**Finding the strain along [110] under uniaxial stress that sets the volume per atom of TiZn2Pd (Heusler)**

Goal: the strain along [110] under uniaxial stress where TiZn2Pd (Heusler)'s volume per atom comes to 14.334 Å³, within 0.005 Å³. Calculations are done with PET-MAD-S 1.6 in UPET. The choice of setting is limited to 0, +0.8, +1.6 and +2.4 %.

The calculation at 0 % comes first. It gives 14.302 Å³.

The current value is too low. Physics tells us that stretching a crystal usually gives it more volume. This points to +0.8 %, which gives 14.324 Å³.

The last step went the right way, but not far enough. The next run is at +1.6 %, further on. It gives 14.351 Å³.

The search ends without a match. 14.334 Å³ falls between the results of the neighbouring settings +0.8 % and +1.6 %, but neither is within the tolerance. The closest is +0.8 %, at 14.324 Å³. Interpolating in a straight line gives about +1.10 %.